## Which of the crystals of two elements has the wanted volume per atom

The aim is to find, among 11 crystals of two elements, one whose volume per atom is 9.93 Å³ within 0.60 Å³. Candidates are done one at a time, with BLYP+D3(BJ) in VASP 6.6.1. The candidates and their known mean atomic mass are as follows:

| candidate | mean atomic mass (u) |
|---|---|
| TiSi2 (Fddd) | 34.68 |
| HfC (rock salt) | 95.25 |
| PtTe (zinc blende) | 161.34 |
| Rb3Tl (Fm-3m) | 115.20 |
| PbSe (CsCl type) | 143.09 |
| GaN (zinc blende) | 41.87 |
| FePt (P4/mmm) | 125.46 |
| LuH2 (fluorite) | 59.00 |
| GaP (zinc blende) | 50.35 |
| WC (Cmmm) | 97.93 |
| PbS (Cmcm) | 119.63 |

In crystals of two elements, mean atomic mass and volume per atom mostly rise together, according to earlier results. So a higher mean atomic mass points to a larger volume per atom. This guides the choice.

The search starts with PbSe, whose volume per atom is 26.51 Å³.

The value is too high. So the next pick is HfC, whose mean atomic mass is lower, at 95.25 u. It gives 12.36 Å³.

Since this exceeds the target, the search moves to a lower mean atomic mass. LuH2 has 59.00 u and gives 10.12 Å³.

This crystal matches the target. The search ends after three runs.